Using PBE in GPAW, I search for the biaxial strain in the (10-10) plane at which the density of Si3Ge (P3m1) equals 2.97 g/cm³, within 0.01 g/cm³. The settings at which I am able to carry out runs are -2, -1, 0, +1 and +2 %.

My first run is at 0 %. The result is 3.06 g/cm³. My result is too high at this point. Since stretching a crystal usually lowers its density, the next setting should be +2 %. It gives 2.97 g/cm³. The result is close enough to the target, so I end the search after two runs.